For Hf3CN2 (P2_1/m), we search for the biaxial strain in the (001) plane that gives a density of 13.828 g/cm³, within 0.030 g/cm³. Each run uses PET-OMAD-S in UPET 0.3.1. We can run the calculations only at -2, -1, 0, +1 and +2 %.

Our first run uses 0 % and returns 13.659 g/cm³. The current value is too low. Physics tells us that stretching a crystal usually lowers its density. On that basis we pick -1 % next and get 13.829 g/cm³. That is within the tolerance, so no further runs are needed. Interpolation between the runs places an exact 13.828 g/cm³ at roughly -0.99 %.